What share of Ge replaced by Zr gives Si3Ge3N8 (R-3m) the formation energy we want?

We want the share of Ge replaced by Zr at which Si3Ge3N8 (R-3m) has a formation energy of -0.337 eV/atom, to within 0.030 eV/atom, and we find it with PBE calculations in GPAW. The choice is limited to the settings that can actually be calculated, namely 0, 33.3, 66.7 and 100 %.

At 33.3 %, the first calculation comes out at -0.444 eV/atom. That is too low, and a single run does not show which way to go, so the next run is at 66.7 %. It gives -0.629 eV/atom.

A straight line through the last two runs reaches the target at about 14 %. The nearest available setting is 0 %, which gives -0.322 eV/atom. This is close enough to the target of -0.337 eV/atom, and the search stops.